Among 14 crystals of space group P3m1 that contain silver, we look for an elastic constant C12 of 97.7 GPa. Anything within 4.0 GPa will do. The elastic constant C12 comes from r2SCAN calculations in the unnamed code, done for one candidate after another. Earlier calculations give the volume per atom of each candidate. They are listed below.

```
candidate  volume per atom (Å³)
AgGaS2                     18.9
CuAgRu                     14.1
CuAgIrRu                   14.2
AlAgS2                     18.3
TiCuAg                     15.4
Cu2AgRu                    13.6
Ag2RhIr                    15.5
TiAlAg                     16.6
AgRhIr2                    14.8
AgPdSnSb                   22.1
AgRhRu2                    14.5
Al3CuAg                    16.1
AlCuAgIr                   14.4
Al2CuAg                    15.1
```

Among crystals of space group P3m1 that contain silver, a larger volume per atom mostly goes with a lower elastic constant C12. This guides our choice.

1. We start with AlAgS2. The result is 54.0 GPa.
2. To bring the value up, the next candidate has a smaller volume per atom: Al3CuAg (16.1 Å³). The result is 85.0 GPa.
3. Draw a straight line through the last two results. It puts the target at a volume per atom of about 15.2 Å³. Of the candidates left, Al2CuAg comes nearest, at 15.1 Å³. It gives 86.4 GPa.
4. Since the value is too low, a crystal with a smaller volume per atom is chosen next. This is AgRhRu2, with 14.5 Å³, and it gives 178.3 GPa.
5. A linear estimate gives a volume per atom of about 15.0 Å³. We choose AgRhIr2, whose volume per atom of 14.8 Å³ is the closest remaining. The calculation gives 170.7 GPa.

So far, nothing fits. Our rule, applied to the results, narrows the volume per atom to the range from 14.8 Å³ to 15.1 Å³. We have no untried crystal in that range. The best we found was Al2CuAg, at 86.4 GPa.